## Screening of crystals that contain lithium for a target effective electron mass

For 14 crystals that contain lithium, the effective electron mass is computed one by one with PBE using FLEUR, until a value of 0.22 mₑ within 0.02 mₑ is found. Prior to these calculations, all structures were relaxed using PBEsol. Values of the band gap are available for all candidates from earlier calculations. They are set out in the following table.

\begin{tabular}{lr}
\hline
candidate & band gap (eV) \\
\hline
LiSbSe2 (R-3m) & 0.585 \\
NaLi3O2 (Pn-3m) & 3.885 \\
LiAg3Br4 (Pm-3m) & 0.778 \\
LiBiO3 (R-3) & 1.295 \\
Li3Sb (P6\_3/mmc) & 0.452 \\
Li3Bi (Fm-3m) & 0.381 \\
Na7LiO4 (P-43m) & 2.201 \\
BaLi2S2 (P-3m1) & 2.793 \\
LiBiO2 (I4\_1/amd) & 0.459 \\
LiInO2 (R-3m) & 2.423 \\
Li4I3Cl (Pm-3m) & 4.256 \\
LiSbTe2 (P-3m1) & 0.594 \\
Cs2LiAlH6 (Fm-3m) & 2.285 \\
Li2VSbO6 (R-3) & 1.734 \\
\hline
\end{tabular}

Earlier results for crystals that contain lithium show that a larger band gap mostly goes with a larger effective electron mass. This is used to guide the choice of candidates.

1. Starting with LiBiO3, the result is 0.36 mₑ.
2. As the value lies above the target, LiSbTe2 is selected, having a smaller band gap of 0.594 eV. It gives 0.13 mₑ.
3. A straight line through the last two results puts the target at a band gap of about 0.868 eV. Of the remaining candidates, LiAg3Br4 comes nearest (0.778 eV) and gives 0.21 mₑ.

This crystal is accordingly taken as the one that was looked for, and no further crystals are examined.